Among 12 crystals of space group P2_1/m that contain oxygen, one is sought whose minimum direct gap equals 4.735 eV to within 0.100 eV. Calculations with HSE06@PBE in GPAW 26.7.0 are made for a single candidate at a time. The geometries used here are not relaxed with the same method as the properties. They come from an earlier relaxation with r2SCAN.

The search is guided by the mean atomic mass, which is already known for all candidates:

```
candidate  mean atomic mass (u)
Na2H3CO4F                  13.1
SrSO3                      33.5
SnSO3                      39.8
LaLuO3                     72.4
K2HBrO                     35.0
HfSnO4                     60.2
KClO3                      24.5
TaNbO5                     50.6
NaMoO3F                    31.0
NaHO                       13.3
PbTeO3                     76.6
Ag2CO3                     46.0
```

In earlier work on crystals of space group P2_1/m that contain oxygen, those with a higher mean atomic mass were mostly found to have a smaller minimum direct gap. Candidates are picked with this in mind.

Starting with KClO3 gives a minimum direct gap of 7.241 eV. This is too high, so a crystal with a higher mean atomic mass comes next: HfSnO4, whose mean atomic mass is 60.2 u. It gives 4.627 eV. Since the result is below the target, TaNbO5 is chosen next for its lower mean atomic mass of 50.6 u. Its result is 4.769 eV. The result is within tolerance of the target, which identifies this as the crystal sought.